One at a time, 9 crystals of space group Immm that contain silicon are calculated with PBEsol in VASP until one shows a density of states near the Fermi level of 0.366 states/eV per atom, within 0.008 states/eV per atom. Prior to the calculations, PBE was used to relax the crystal structures. For every candidate the mean atomic mass is already known, as listed below.

```json
[
  {"candidate": "Co2IrSi6", "mean atomic mass (u)": 53.2},
  {"candidate": "Co2RuSi6", "mean atomic mass (u)": 43.0},
  {"candidate": "W2MoSi6", "mean atomic mass (u)": 70.2},
  {"candidate": "Co2PtSi6", "mean atomic mass (u)": 53.5},
  {"candidate": "TiNbSi2", "mean atomic mass (u)": 49.2},
  {"candidate": "Ru2MoSi6", "mean atomic mass (u)": 51.8},
  {"candidate": "NiRu2Si6", "mean atomic mass (u)": 47.7},
  {"candidate": "Ta2MoSi6", "mean atomic mass (u)": 69.6},
  {"candidate": "Nb2MoSi6", "mean atomic mass (u)": 50.0}
]
```

Since earlier results for crystals of space group Immm that contain silicon show a higher mean atomic mass mostly going with a lower density of states near the Fermi level, the candidates are chosen accordingly. To begin with, Nb2MoSi6 is calculated and yields 0.300 states/eV per atom. With the result below the target, Co2RuSi6 is chosen for its lower mean atomic mass of 43.0 u. It gives 0.464 states/eV per atom. By a linear estimate from the last two results, the target corresponds to a mean atomic mass of about 47.2 u. The closest remaining candidate, NiRu2Si6 at 47.7 u, gives 0.364 states/eV per atom. Since this is within the tolerance of the target value, this crystal is the one that was looked for, found after three runs.